Selection of crystals of space group P4/mmm by elastic constant C44

Among 9 crystals of space group P4/mmm, one is sought whose elastic constant C44 equals 99.04 GPa to within 1.00 GPa. Candidates are calculated in turn with EAM, using LAMMPS 22 Jul 2025. For each of the candidates, the mean nearest-neighbour distance is already known from previous calculations and is shown below.

\begin{tabular}{lr}
\hline
candidate & mean nearest-neighbour distance (Å) \\
\hline
CoPt & 2.6152 \\
TiTa4Mo5 & 2.7818 \\
TaAl6Cu & 2.8005 \\
FeCo6Pt7 & 2.6140 \\
Fe2NiPd & 2.5973 \\
Fe4Co5Ni & 2.4490 \\
Co5NiCu2 & 2.4972 \\
Fe9Pd2Pt & 2.5819 \\
FeAgPd6 & 2.7046 \\
\hline
\end{tabular}

The choice follows a trend seen in earlier results for crystals of space group P4/mmm, in which a larger mean nearest-neighbour distance mostly goes with a lower elastic constant C44.

For FeCo6Pt7, the first candidate, the calculation yields 96.18 GPa. A smaller mean nearest-neighbour distance is called for, as the last value was too low. For Fe2NiPd, with a mean nearest-neighbour distance of 2.5973 Å, the calculation gives 77.62 GPa. For Fe2NiPd, the value departs from the target rather than approaching it, which shows that the mean nearest-neighbour distance is not all that matters. The search goes on. Since the value is too low, Co5NiCu2 is calculated next, its mean nearest-neighbour distance (2.4972 Å) being smaller. The result is 99.16 GPa. This crystal is the one sought, and the search concludes after three runs.